## Selection of crystals that contain tantalum by formation energy

To find which of 14 crystals that contain tantalum came to a formation energy of -0.7169 eV/atom, within 0.0300 eV/atom, candidates were calculated singly in VASP with PBE+D3(BJ).

The mean nearest-neighbour distance of each candidate, known from earlier calculations, was as follows.

| candidate | mean nearest-neighbour distance (Å) |
|---|---|
| ZrHfTaSe6 (Cm) | 2.627 |
| TaVSe4 (P-6m2) | 2.542 |
| TaWS4 (Cm) | 2.422 |
| TaMoSe4 (P-6m2) | 2.562 |
| TaAlTe4 (P-6m2) | 2.787 |
| TaNbSe2S2 (P3m1) | 2.530 |
| TaMoAs2Cl2 (Cm) | 2.476 |
| Ta2Te2SeS (P3m1) | 2.619 |
| TaPtTe2Se2 (P2/m) | 2.617 |
| Ta2PbS6 (C2/m) | 2.521 |
| YTaBr4Cl4 (P2) | 2.469 |
| Ta2NbWSe2S6 (Pm) | 2.462 |
| TaMoS4 (C2/m) | 2.421 |
| TaWSeS3 (C2/m) | 2.446 |

For crystals that contain tantalum, earlier results indicated that the formation energy was mostly higher where the mean nearest-neighbour distance was larger. This rule guided the search.

1. First, Ta2NbWSe2S6 was taken, giving a formation energy of -1.0111 eV/atom.
2. A candidate with a larger mean nearest-neighbour distance was needed because the result was too low. TaVSe4, with 2.542 Å, gave -0.7370 eV/atom.

As this crystal met the target of -0.7169 eV/atom, it was taken as the result of the search.